### Searching crystals of space group Amm2 that contain arsenic for a target lattice parameter c

Target: a lattice parameter c of 11.440 Å, within 0.030 Å, from a pool of 9 crystals of space group Amm2 that contain arsenic. Each run covers one candidate, using PET-OMAD-S+D3(BJ) in UPET 0.3.1.

The candidates and their known mean atomic masses are as follows.

<table>
<tr><th>candidate</th><th>mean atomic mass (u)</th></tr>
<tr><td>AlGa3SbAs3</td><td>72.83</td></tr>
<tr><td>Al4As3P</td><td>45.46</td></tr>
<tr><td>Al2B2AsP3</td><td>30.43</td></tr>
<tr><td>GaInAs2</td><td>83.60</td></tr>
<tr><td>Al2In4B2Sb3As5</td><td>79.67</td></tr>
<tr><td>Ga4As3P</td><td>66.83</td></tr>
<tr><td>Al2Ga2AsP3</td><td>45.16</td></tr>
<tr><td>Ga4In4As3P5</td><td>69.86</td></tr>
<tr><td>Al2In2AsP3</td><td>56.43</td></tr>
</table>

Guiding the search is a trend seen earlier in crystals of space group Amm2 that contain arsenic, whose members with a higher mean atomic mass mostly show a larger lattice parameter c.

Starting from Ga4In4As3P5, the calculated lattice parameter c is 11.387 Å. The value lies below the target. Next is AlGa3SbAs3, whose mean atomic mass of 72.83 u is higher, and it gives 11.448 Å. With this result, the crystal that was looked for is found after two runs.